### Target volume per atom for Cu2ZnSnSe4 (I-4) through adjustment of the biaxial strain in the (100) plane

The question here is at which biaxial strain in the (100) plane the volume per atom of Cu2ZnSnSe4 (I-4) reaches 23.278 Å³, within 0.010 Å³. We answer it with r2SCAN calculations in the unnamed code. For this question the available settings are -0.5, 0, +0.5 and +1 %. Intermediate values cannot be run.

The search begins at 0 %, with a result of 23.103 Å³.
The result so far is too low, and stretching a crystal usually gives it more volume. On that basis the search continues with +0.5 %, which returns 23.191 Å³.
A linear estimate from the last two runs puts the target near +0.99 %. We run at +1 %, the closest setting available, and get 23.275 Å³.
With this result inside the tolerance, the search is complete. It took three runs in total.

Below, the same runs are set out in a single table, in the order in which they were carried out.

| strain (%) | volume per atom (Å³) |
|---|---|
| 0 | 23.103 |
| 0.5 | 23.191 |
| 1 | 23.275 |